Among 12 crystals of three elements, I searched for one with a maximum zone-centre phonon frequency without LO shift of 258.9 cm⁻¹, within 20.0 cm⁻¹. The calculations used r2SCAN in the unnamed plane-wave code, one candidate per run.

The candidates and their known mean atomic mass:

| candidate | mean atomic mass (u) |
|---|---|
| Al5InN6 (P3m1) | 27.8 |
| Ga5Sb4As (R3m) | 91.1 |
| TaNb2C3 (P-3m1) | 67.1 |
| KInTe2 (I4/mcm) | 102.3 |
| Ga2InAs3 (Imm2) | 79.8 |
| HfIn3N4 (Pm-3m) | 72.4 |
| Al5InP6 (P3m1) | 36.3 |
| YAlN2 (C2/m) | 36.0 |
| Al3AsP2 (Imm2) | 36.3 |
| LaNi2Ge2 (I4/mmm) | 80.3 |
| HfSnO4 (P4/mmm) | 60.2 |
| ZnCdSe2 (Pmn2_1) | 83.9 |

Earlier results for crystals of three elements show that those with a higher mean atomic mass mostly have a lower maximum zone-centre phonon frequency without LO shift. I used that to choose among the candidates. The first candidate is Al5InN6. Its maximum zone-centre phonon frequency without LO shift comes out as 867.6 cm⁻¹. That is too high. So the next candidate has a higher mean atomic mass: Ga5Sb4As, at 91.1 u. It gives 251.3 cm⁻¹. That matches the target of 258.9 cm⁻¹. The search ends with this crystal, after two runs.